Which of 9 sheets that contain sulfur has an electron affinity of 3.9 eV, within 0.1 eV? Candidates are calculated one by one, using PBEsol+D3 in GPAW. All structures were first relaxed at the PBE+D3(BJ) level. The band gap of each candidate is known from earlier calculations and is listed below.

| candidate | form | band gap (eV) |
|---|---|---|
| Ga3SeS2 | single layer | 2.157 |
| BiSbS3 | single layer | 1.136 |
| SnSeS | 5 layers | 0.710 |
| GeS2 | 2 layers | 1.206 |
| Sb2S3 | 2 layers | 0.934 |
| SnS2 | single layer | 1.529 |
| SiS2 | single layer | 3.171 |
| In2SeS | 2 layers | 1.070 |
| GaS | 3 layers | 1.782 |

For sheets that contain sulfur, previous results indicate that the electron affinity is mostly smaller where the band gap is larger. The choice of the next candidate follows this trend. We began with SnS2, which gives 5.2 eV. Since the value is too high, the search moves to a larger band gap and takes SiS2 (3.171 eV), which yields 3.3 eV. The value falls short of the target. We therefore moved to Ga3SeS2, whose band gap is smaller at 2.157 eV, and obtained 3.9 eV. Ga3SeS2 meets the target with 3.9 eV, after three runs.